Calculations with PET-OMat-S in UPET are used to determine the biaxial strain in the (010) plane at which the strain normal to the plane of HfTiV2O8 (Cmm2) comes to -0.67 %, within a tolerance of 0.07 %. Runs can be made at -2, -1, +1 and +2 %, but not at values in between or beyond these.

The first run, at +1 %, gives -0.35 %.
The result up to this point is too high. It is known that a crystal that is stretched in a plane usually gets thinner across it, so the setting has to be shifted accordingly, and with +2 % the calculation gives -0.70 %.
This meets the target of -0.67 % within the tolerance, and so the search is finished.